The aim here is to find the share of O replaced by F that gives Si3GeO8 (C2/m) a maximum gap near the Fermi level of 4.85 eV, within 0.10 eV. All runs use r2SCAN, in the unnamed plane-wave code. The calculations cover only the settings 0, 4.17, 6.25 and 12.5 %.

A first run is made at 6.25 %. The result is 3.26 eV. This is too low. One run does not show which way to go. So a second run is made at 0 %. It gives 4.90 eV. The result is close enough to the target. The search took two runs.